### Setting the density of YInN2 (R-3m) through the pressure

At which pressure does the density of YInN2 (R-3m) reach 7.261 g/cm³, within 0.009 g/cm³? We answer this with PET-MAD-S 1.6+D3(BJ) calculations in UPET 0.3.1. Calculations can be done at 0, 1.5, 3 and 4.5 GPa only.

At 0 GPa, the first run gives 7.201 g/cm³. So far the value is too low. We know that pressure raises the density. The search therefore moves to 1.5 GPa and obtains 7.259 g/cm³. This value is within the tolerance of the target. The search took two runs in total.